At which strain along [001] under uniaxial stress does the volume per atom of BN (zinc blende) reach 6.00 Å³, within 0.01 Å³? AM05 calculations in VASP answer this. Calculations are available only at 0, +1.2, +2.4 and +3.6 %.

Starting at 0 %, the run gives 5.86 Å³.
So far the value is too low. It is known that stretching a crystal usually gives it more volume. Accordingly +2.4 % is tried next and yields 5.95 Å³.
Drawing a straight line through the last two runs puts the target near +3.7 %. The closest available setting is +3.6 %, which gives 6.00 Å³.
This satisfies the tolerance. No more settings are tried.